Mean nearest-neighbour distance of ZrTi3O8 (Cm) as a function of strain along [100] under uniaxial stress

This part of the data set records a search for the strain along [100] under uniaxial stress that brings the mean nearest-neighbour distance of ZrTi3O8 (Cm) to 1.9252 Å, to within 0.0007 Å, using calculations with rigid-ion Morse in LAMMPS 22 Jul 2025. Runs can be carried out at 0, +1, +2 and +3 % and at no other settings.

The first run, at 0 %, gives 1.9296 Å. The search began at one end of the settings, where the result turned out too high. Only one direction was left open after that, and the following run, at +1 %, gave 1.9252 Å. This is within the tolerance of the target, so the search ended here after two runs.